Using UPET with PET-OMAD-S, runs at several settings were made to find the pressure at which the density of Zr2HfO6 (I4/mmm) is 8.03 g/cm³, within 0.01 g/cm³. Only the settings 0, 1.5, 3 and 6 GPa were available for the runs.

The search begins at 1.5 GPa, where the result is 7.90 g/cm³.

It is known that pressure raises the density. As the current value was too low, this pointed towards 6 GPa, and that run returned 8.03 g/cm³.

Since this result lies within the tolerance, the search was complete after two runs.